My question here is simple: what share of Cl replaced by H brings the mean nearest-neighbour distance of KCl (rock salt) to 3.031 Å, give or take 0.020 Å? To find out, I ran PET-OMAD-S calculations in UPET. The settings available to me were limited to 0, 25, 50, 75 and 100 %.

At 75 %, the result is 2.957 Å. Since the value is too low and one run cannot show the direction, I added a run at 100 %. It gives 2.803 Å. Since that went the wrong way, I switched to 50 % on the other side, which gives 3.032 Å. That is close enough to the target of 3.031 Å, so the search ends after three runs.